Finding the pressure that gives CsPb2Cl5 (I4/mcm) the wanted mean nearest-neighbour distance

Let's find which pressure brings the mean nearest-neighbour distance of CsPb2Cl5 (I4/mcm) to 2.9095 Å, within 0.0010 Å. The calculations use SevenNet-0+D3(BJ) in SevenNet 0.13.0. We can only run the calculation at a fixed set of settings, namely 0, 1, 2 and 3 GPa.

At 0 GPa, the first calculation comes out at 2.9168 Å.

The current value is too high. It is known that pressure usually brings the atoms closer together. Following that, the next setting is 2 GPa, with a result of 2.9014 Å.

A linear estimate from the last two points puts the target near 0.9 GPa. So we go to 1 GPa, the closest available setting, and get 2.9090 Å.

That is within the tolerance, so the search ends here, after three runs.